At which pressure does the change in volume per atom of Cd3Cu3P4 (P-42m) come to -2.73 %, within 0.30 %? This is answered with calculations using PBE in VASP. The choice is limited to 2, 4, 6 and 8 GPa, because runs were possible only at these settings.

The first run, at 6 GPa, gives -6.91 %. Because the value is too low and one run gives no direction, a second calculation is done at 4 GPa. The result is -4.89 %. The last two runs give a linear estimate of about 1.9 GPa. The nearest setting to this is 2 GPa, where the result is -2.64 %. The result lies close enough to -2.73 % to count as a match, and the search stopped here.